Protocol: selecting one of the crystals of space group C2/m by its density

Which of 10 crystals of space group C2/m has a density of 3.58 g/cm³, within 0.10 g/cm³? I calculate the density candidate by candidate with r2SCAN+D3(BJ) in VASP. Known beforehand is the mean atomic mass of each candidate, as listed here:

```
candidate	mean atomic mass (u)
GaB3N4	19.77
Zr3HfS8	59.05
Bi4Te3Se3	145.56
Hf3TiSe8	101.26
ZrTi2Sn2Se10	80.94
ZrHf4S10	75.05
In2TeSe	109.05
NbS2Cl2	45.59
GeSnSe2S2	68.90
BiCl	122.22
```

I guide the choice by a trend seen in earlier results for crystals of space group C2/m: those with a higher mean atomic mass mostly have a higher density.

1. The first candidate is Hf3TiSe8, which gives 6.92 g/cm³.
2. Too high. The next candidate has a lower mean atomic mass: GaB3N4 (19.77 u). The result is 3.30 g/cm³.
3. Since the result falls short of the target, I choose NbS2Cl2, with a higher mean atomic mass of 45.59 u. It yields 3.53 g/cm³.

The result is close enough to 3.58 g/cm³, so this crystal is my answer.